Matching a set electron affinity within films with (001) faces that contain oxygen

Among 10 films with (001) faces that contain oxygen, one with an electron affinity within 0.100 eV of 4.611 eV is sought. Calculations with PW91 in GPAW 26.7.0 are run for one candidate at a time. Before these calculations, the crystal structures had been relaxed with PBE.

Earlier calculations give the band gap for every candidate, as listed here.

| candidate | crystal structure | film | band gap (eV) |
|---|---|---|---|
| Ga2Ge2O7(001) | C2/c | 13.9 Å | 2.7 |
| SiO2(001) | P4_2/mnm | 6.7 Å | 2.3 |
| HfO2(001) | rutile | 8.1 Å | 3.2 |
| NbInO4(001) | P2/c | 5.2 Å | 2.3 |
| SnO2(001) | Pbcn | 10.6 Å | 0.5 |
| BaWO4(001) | I4_1/a | 9.7 Å | 4.5 |
| MgHf2O5(001) | Cmcm | 10.5 Å | 3.6 |
| Ag2CO3(001) | P2_1/m | 15.0 Å | 0.8 |
| NaLuO2(001) | I4_1/amd | 7.5 Å | 2.7 |
| MgO(001) | rock salt | 17.0 Å | 3.6 |

The choice of candidates follows a pattern seen in earlier results for films with (001) faces that contain oxygen: a larger band gap mostly comes with a smaller electron affinity.

A first calculation for HfO2(001) yields an electron affinity of 2.119 eV. With the result too low, Ag2CO3(001) follows, having a smaller band gap of 0.8 eV. It gives 5.355 eV. The result exceeds the target. Moving to a larger band gap, the next candidate is SiO2(001) (2.3 eV), which gives 4.659 eV. The search ends here, since this crystal meets the target of 4.611 eV.